A survey of crystals of space group P2/m that contain copper in pursuit of a target Fermi velocity

Among 10 crystals of space group P2/m that contain copper, the search is for a crystal with a Fermi velocity of 4.0 ×10⁵ m/s, allowing 0.2 ×10⁵ m/s. Each candidate's Fermi velocity is computed in turn with PBE in CP2K. The candidates are listed below together with their mean atomic mass, which is known beforehand.

| candidate | mean atomic mass (u) |
|---|---|
| AlCoCu2 | 53.25 |
| AlCu2Pt | 87.29 |
| Al2CoCu | 44.11 |
| Al2CuPt | 78.15 |
| Al2CuRh | 55.10 |
| Al2NiCu | 44.05 |
| AlCu2Ag | 65.49 |
| AlInCu2 | 67.22 |
| AlNiCu2 | 53.19 |
| Al2CuAg | 56.34 |

In crystals of space group P2/m that contain copper, as earlier calculations show, a higher mean atomic mass mostly coincides with a higher Fermi velocity. The search takes this tendency as its guide.

The first calculation, for AlNiCu2, yields 5.3 ×10⁵ m/s.

The last result lies above the target, which points to a crystal with a lower mean atomic mass. Al2CoCu, at 44.11 u, produces 4.1 ×10⁵ m/s.

This is the crystal the search was meant to find, and it took two runs to reach it.